At which pressure does the volume per atom of ZrSiC2 (R3m) reach 12.618 Å³, within 0.030 Å³? We answer this with a series of PBEsol calculations in VASP 6.6.1. Because the runs could be performed only at 0, 2.5, 5 and 7.5 GPa, the search for the wanted value is restricted to these settings.

At 0 GPa, the initial run gives 13.144 Å³.

The value so far was too high. Because pressure lowers the volume per atom, the next run used 5 GPa, which gave 12.774 Å³.

A straight line through the last two runs reaches the target at about 7.1 GPa. The nearest available setting is 7.5 GPa, which gives 12.606 Å³.

This meets the target of 12.618 Å³ within the tolerance, and the search stops.